### Locating a target value of minimum direct gap among crystals that contain magnesium

We sought, among 13 crystals that contain magnesium, a crystal with a minimum direct gap of 2.03 eV, within 0.10 eV. The minimum direct gap was calculated for one candidate at a time with HSE06 in VASP. Prior to these calculations, the geometries were optimised with r2SCAN.

For all candidates, the mean atomic mass is available beforehand, as listed below.

| candidate | structure | mean atomic mass (u) |
|---|---|---|
| Mg2Hg4Se3S3 | P3m1 | 99 |
| MgSn2Pb3Se6 | P3m1 | 113 |
| MgZn4O5 | R-3m | 37 |
| MgPb3S4 | R-3m | 97 |
| KMgSb | P4/nmm | 62 |
| Ca2MgTe3 | P-3m1 | 81 |
| Mg2Zn3TeS4 | R3m | 50 |
| SrMg2As2 | P-3m1 | 57 |
| MgCdPb2O4 | P4mm | 77 |
| Mg6CdO7 | I4/mmm | 26 |
| MgHgTe2 | R3m | 120 |
| MgPbSeS | Pmm2 | 86 |
| MgZn5S6 | Pmm2 | 45 |

For crystals that contain magnesium, earlier calculations indicate that the minimum direct gap is mostly smaller where the mean atomic mass is higher. This relation informed the order in which candidates were examined.

1. The first candidate is Mg2Hg4Se3S3, for which the minimum direct gap comes out at 0.61 eV.
2. Since the result is too low, a candidate with a lower mean atomic mass was selected, namely KMgSb (62 u), which gives 1.88 eV.
3. The last two results, connected by a straight line, point to a mean atomic mass of around 58 u. Of those remaining, SrMg2As2 lies nearest at 57 u and yields 2.32 eV.

The search ended without success. Judging from the values already computed and from the rule by which candidates were chosen, a suitable crystal would have its mean atomic mass in the range 57 u to 62 u. No remaining candidate meets this condition. Of those calculated, KMgSb came closest, at 1.88 eV.